### Finding the share of As replaced by P that gives As2Te3 (C2/m) a chosen lattice parameter c

Using r2SCAN+D3(BJ) in the unnamed plane-wave code, we look for the share of As replaced by P at which As2Te3 (C2/m) has a lattice parameter c of 10.179 Å, give or take 0.008 Å. The workflow can run calculations only at 0, 25, 50, 75 and 100 %.

Our first setting is 75 %. The result is 10.145 Å. Since the result is too low and a single point says nothing about the direction, we add a run at 50 %, which gives 10.176 Å. This meets the target: at 50 % the value is 10.176 Å. The search took two runs.